### Step by step: choosing the strain along [100] under uniaxial stress for a wanted uniaxial stress in SnO2 (rutile)

The task: find the strain along [100] under uniaxial stress at which SnO2 (rutile) has a uniaxial stress of −2.0 GPa, give or take 0.4 GPa. Calculations with rigid-ion Morse, run in LAMMPS, will answer it. Before you choose, check which settings are available. The calculations exist only for -2, -1, +1 and +2 %.

As a first run, we take +1 %. This gives 1.8 GPa. So far the value is too high. Since more stretching needs more tensile stress, the next setting should lie on the side this points to, so we try −1 %. It gives −1.8 GPa. Here the result matches the target of −2.0 GPa within the tolerance, and the search ends.